# Finding the shear strain between [1-100] and [11-20] that gives MgI2 (CdI2 type) a chosen band gap

We want to find the shear strain between [1-100] and [11-20] at which MgI2 (CdI2 type) has a band gap of 3.20 eV, give or take 0.01 eV. To do so, we run calculations with LDA in GPAW. Only the following settings can be computed: 0, +1.12, +2.25 and +3.38 %.

Starting at +1.12 %, the calculation returns 3.28 eV. That is too high, and a single run does not show which way to move, so a second run is made at +2.25 %. It gives 3.25 eV. A straight line through the last two runs reaches the target at about +4.1 %. The nearest available setting is +3.38 %, which gives 3.20 eV. The value now falls within the accepted range around the target, so the search is complete after three runs.